**Reaching a target lattice parameter c for MgZn2O3 (P6_3mc) by varying the pressure**

At which pressure does the lattice parameter c of MgZn2O3 (P6_3mc) reach 15.21 Å, within 0.03 Å? We answer this with PET-OMat-S calculations in UPET. Runs are only possible at the following settings: 0, 3, 6 and 12 GPa.

We start at 0 GPa, which gives 15.74 Å. It is well established that pressure usually shortens the lattice parameters. With the current value too high, the sensible next choice is 3 GPa, and it yields 15.60 Å. From a linear estimate based on the last two runs, the target lies at about 11.4 GPa. Running at 12 GPa, the nearest available setting, yields 15.23 Å. This meets the tolerance, and the search ends here, having taken three runs in total.